The question: which of 12 crystals that contain nickel has a density of 10.9 g/cm³, within 0.3 g/cm³? The density is calculated with r2SCAN in VASP 6.6.1, for one candidate at a time. The known values of mean atomic mass for the candidates are as follows.

| candidate | mean atomic mass (u) |
|---|---|
| Ni4Sb3S5 (R3) | 63.36 |
| KMgNiIO6 (P312) | 34.50 |
| NiCu2Sn (F-43m) | 76.12 |
| LuNiBi (half-Heusler) | 147.55 |
| Al4CoNi (P4/mmm) | 37.59 |
| Al2NiCu4Ag (R3m) | 59.34 |
| TiNi2 (cubic Laves) | 55.08 |
| InNi2Cu (P-6m2) | 73.94 |
| Ni4SiGe3 (Pmn2_1) | 60.09 |
| K4MgNi3F12 (Im-3m) | 29.24 |
| ScNi2Pt3 (Cmmm) | 124.60 |
| TiFeNiPt (P4mm) | 89.37 |

For crystals that contain nickel, earlier results link mean atomic mass and density. Where the mean atomic mass is higher, the density is mostly higher too. That steers the search.

1. First up is TiNi2, with a result of 7.5 g/cm³.
2. This is below the target. Next comes TiFeNiPt, whose mean atomic mass is higher: 89.37 u. It gives 10.9 g/cm³.

This is the crystal we were looking for.